The volume per atom of crystals that contain magnesium and the search for a prescribed value

It is asked which of 12 crystals that contain magnesium has a volume per atom of 8.59 Å³, within 0.70 Å³. The volume per atom is calculated with PBE in Quantum ESPRESSO for one candidate at a time.

The mean atomic mass of each candidate is already known and is listed in the table below.

```
candidate    structure  mean atomic mass (u)
MgPd3             Cmmm                 85.89
Mg2GeSn2O8        C2/m                 37.43
MgCd4O5            R3m                 55.39
Mg3ZnSi4N8        R-3m                 22.67
Li2MgAg3         P-3m1                 60.30
RbKMg2F6         Fm-3m                 28.72
BaMgTeS            R3m                 80.32
Mg3CdS4           P3m1                 39.20
MgSiN2            R-3m                 20.10
MgHf2B6           R-3m                 49.57
MgZr3       Cu3Au type                 74.49
MgTe         NiAs type                 75.95
```

The choice is guided by a trend seen in earlier results for crystals that contain magnesium: among them, a higher mean atomic mass mostly goes with a larger volume per atom.

The search begins with MgTe, and its volume per atom is found to be 26.67 Å³. Since the value exceeds the target, a candidate with a lower mean atomic mass is chosen, namely MgSiN2 (20.10 u). The calculation yields 8.61 Å³. With this, the crystal that was sought has been found.